This section describes a search for the share of Si replaced by Sb at which the calculated lattice parameter c of CaSi (Cmcm) equals 3.887 Å within 0.004 Å. All runs used PBE+D3 as implemented in CP2K 2026.2. Runs are available at 0, 6.25, 12.5 and 25 % and at no other settings.

We began at 6.25 %, which yields 3.898 Å. The value is too high. A further run at 25 % was needed to determine the direction of the trend, and gives 3.980 Å. The previous step increased the deviation from the target. The next setting, 0 %, lies on the opposite side and gives 3.880 Å. Although the target of 3.887 Å is bracketed by the results for the adjacent settings 0 % and 6.25 %, both lie outside the tolerance. Of the two, 0 % gives the closer value, 3.880 Å. Linear interpolation suggests that the target would be reached at roughly 2.4 %.